**Search over share of As replaced by P for a wanted transverse speed of sound of Al4Ga2Sb3As3 (Pm)**

What share of As replaced by P brings the transverse speed of sound of Al4Ga2Sb3As3 (Pm) to 2.940 km/s, within 0.010 km/s? This was settled by calculations with PET-OMat-S, using UPET. The settings at which runs are possible are limited to 0, 33.3, 66.7 and 100 %.

At 0 %, the first run gave 2.720 km/s. Since the first run already used an extreme setting and its value came out too low, the search could only continue in one direction. The next run was made at 33.3 %, which gave 2.808 km/s. The step brought the value closer, but not close enough, so 100 % was tried next, further in the same direction. It gave 2.939 km/s. This agrees with the target of 2.940 km/s within the tolerance. In total, three runs were made.